At what pressure does Al4GeC2 (R3m) reach a volume per atom of 13.107 Å³, within 0.090 Å³? I worked it out with PET-OMat-S calculations in UPET. For this I'm restricted to runs at 0, 4, 8, 12 and 16 GPa.

At 0 GPa the first calculation gives 14.477 Å³. The result so far is too high, and pressure lowers the volume per atom. That points to 8 GPa, and the run there gave 13.433 Å³. From a linear estimate on the last two runs, the target should be at about 10.5 GPa. I went with 12 GPa, the nearest option, and it gives 13.051 Å³. That meets the target within the tolerance, after three runs.